Calculations with PET-MAD-S 1.6+D3(BJ) in UPET are used to locate the biaxial strain in the (001) plane at which BaCaTi2O6 (P4/mmm) has a density of 5.13 g/cm³, within 0.01 g/cm³. Calculations are available only at -0.75, 0, +0.75 and +1.5 %.

At -0.75 %, the starting point, the value is 5.19 g/cm³.

It is known that stretching a crystal usually lowers its density. Given a result that is too high, the search continued with 0 %, which gave 5.13 g/cm³.

The result is close enough to 5.13 g/cm³ to lie within the tolerance, so the search stops here.